Setting the pressure for a target band gap in Si3Ge3N8 (P-6)

The task is to find the pressure at which Si3Ge3N8 (P-6) has a band gap of 3.523 eV, within 0.040 eV. Calculations with PBE, run in SIESTA, provide the answer. The available runs cover 0, 5, 10, 15 and 20 GPa and nothing in between.

A first run at 15 GPa returns 3.709 eV. That is too high, and a single run does not show which way to go, so a second run follows at 20 GPa. It gives 3.868 eV. A linear estimate from the last two results points to about 9.2 GPa. We run the nearest available setting, 10 GPa, and get 3.509 eV. This result falls inside the tolerance, and the search stops here.